The aim is to find the strain along [100] under uniaxial stress at which the transverse strain of MgAgN (Pnma) reaches -0.6 %, within 0.1 %. This is determined from PET-MAD-S 1.6 calculations in UPET. Only the following settings can be computed: -1.6, -0.8, +0.8 and +1.6 %.

A first run at -0.8 % yields 0.4 %. So far the result is too high. It is known that a crystal that is stretched in one direction usually shrinks across it. This points to +1.6 % as the next setting, and it gives -0.6 %. The result lies close enough to the target of -0.6 %, so no further run is needed.